### Crystals of the NiAs type: locating a crystal by its Fermi velocity

Target: Fermi velocity equal to 11.083 ×10⁵ m/s within 0.300 ×10⁵ m/s, among 9 crystals of the NiAs type. Method PBE, code CP2K 2026.2, one candidate per run. The structures had been relaxed with LDA beforehand. Mean atomic mass is available for all candidates beforehand:

```
candidate  mean atomic mass (u)
VP                         41.0
NbN                        53.5
CrP                        41.5
HfP                       104.7
NbP                        61.9
GeSn                       95.7
TiS                        40.0
TiP                        39.4
AuSn                      157.8
```

The choice is guided by earlier results for crystals of the NiAs type, where a higher mean atomic mass mostly came with a higher Fermi velocity.

The calculated Fermi velocity of HfP, the first candidate, is 5.219 ×10⁵ m/s. Below target, so the next candidate has a higher mean atomic mass: AuSn at 157.8 u. It gives 11.321 ×10⁵ m/s. This crystal meets the target within the tolerance. Total: two runs.